We look for the strain along a shortest lattice vector under uniaxial stress at which the minimum direct gap of BiSb5Te9 (single layer) equals 0.83 eV, allowing a tolerance of 0.01 eV. The answer comes from calculations with WC in GPAW. Before these calculations, the structures had been relaxed with another method, PBE. The data set covers the settings 0, +0.5, +1 and +2 % and no others.

The first run, at 0 %, gives 0.92 eV. The search began at one boundary of the settings, where the value proved too high. Moving to the only side left, it tries +1 % and finds 0.88 eV.

A linear estimate from the last two results puts the target near +2.25 %. We run the closest available setting, +2 %, and obtain 0.83 eV. This meets the target within the tolerance, and the search stops after three runs.